What biaxial strain in the (001) plane gives Si5Sn (P2_1/m) the mean nearest-neighbour distance we want?

At which biaxial strain in the (001) plane does the mean nearest-neighbour distance of Si5Sn (P2_1/m) reach 2.4157 Å, give or take 0.0010 Å? Calculations with GFN1-xTB in tblite can answer that. Results can be obtained for -2, -1, 0, +1 and +2 % and nothing in between.

To begin with, a run at 0 % gives 2.4220 Å.

The value so far is too high. Since stretching a crystal usually moves its atoms apart, the next setting to try is -2 %, which gives 2.4097 Å.

The linear estimate from the last two runs is about -1.0 %. The nearest setting to that is -1 %, and the run there gives 2.4163 Å.

This meets the target of 2.4157 Å within the tolerance, so no further runs are needed. In all, the search took three runs.